# Finding a crystal with the required band gap among crystals of three elements

Find which of 15 crystals of three elements has a band gap within 0.20 eV of 2.32 eV. Each candidate is calculated in turn, using PBE+D3(BJ) in SIESTA 5.4.2. The candidates are listed below with their mean atomic mass, which is known beforehand.

```
candidate,structure,mean atomic mass (u)
GaAlN2,P3m1,31
K3BrCl2,Immm,45
Si2SeS3,Cm,39
LiAgSe,P4/nmm,65
In4As3P,Pm,89
Mg2AsCl,P3m1,40
AlAgS2,R3m,50
In2IN,R3m,93
Mg3ZnO4,Pm-3m,25
ZnGeN2,R-3m,42
CdHg4Se5,I-4m2,131
GaInSe2,Pmn2_1,86
AlB7N8,Cmm2,13
Zn3CdO4,P-43m,47
Ba2SO,R-3m,81
```

Earlier results suggest that, for crystals of three elements, a higher mean atomic mass usually comes with a smaller band gap, so we choose accordingly.

The calculation for Ba2SO, taken first, gives 2.11 eV.

The result is too low, so a crystal with a lower mean atomic mass comes next: LiAgSe, with a mean atomic mass of 65 u. It gives 0.42 eV.

Against expectation, LiAgSe moved away from the target. The mean atomic mass is therefore not decisive on its own. The search continues. Since the value falls short of the target, we choose a lower mean atomic mass: Mg3ZnO4 (25 u), which gives 2.35 eV.

This is the crystal we were looking for, so the search ends here.